Goal: the pressure that brings the minimum optical phonon frequency of In4SbAsP2 (P-4m2) to 31.30 cm⁻¹, within 1.00 cm⁻¹. Each run is a calculation with PBE+D4 in CP2K. Runs are possible only at the following settings: 0, 2, 4, 6 and 8 GPa.

I start at 2 GPa, which gives 45.24 cm⁻¹.

That is higher than wanted. A second run at 6 GPa, to find the direction, gives 31.13 cm⁻¹. That is close enough to the target of 31.30 cm⁻¹, and the search stops after two runs.